## Search among crystals of space group R3m for a target Debye temperature

The question was which of 15 crystals of space group R3m had a Debye temperature of 618.37 K, within 20.00 K. It was answered by PET-OMat-S calculations in UPET 0.3.1, one candidate after another.

The following table lists the mean atomic mass of each candidate, which was known before any calculation.

```
candidate     mean atomic mass (u)
Al3Ga4N7                      32.7
V2NiPdSi2                     53.9
LaFeAs2O6                     44.1
Al3In2Bi5                    135.5
HfTaVC2                       86.9
Co3Ni3Ru                      64.8
Nb3Co7W3                      95.6
Co2Ni2RuSi10                  41.1
Al2Ga2SbAs3                   67.5
ScAlAs2                       55.4
YSc3GaN5                      36.4
GaAlAs2                       61.6
GaIn3Sb4                     112.7
AlGaIn3N5                     51.1
Al4Ga3Sb5As2                  76.8
```

For crystals of space group R3m, earlier results indicated that the Debye temperature is mostly lower where the mean atomic mass is higher. This was used to pick candidates. First, Al3In2Bi5 was calculated, giving 164.09 K. Being too low, this pointed to a crystal with a lower mean atomic mass. The choice was AlGaIn3N5, with 51.1 u, and it gave 457.62 K. To raise the value, a lower mean atomic mass was needed. YSc3GaN5, with a mean atomic mass of 36.4 u, came next and gave 609.96 K. The search ended here, since this crystal was the one being looked for.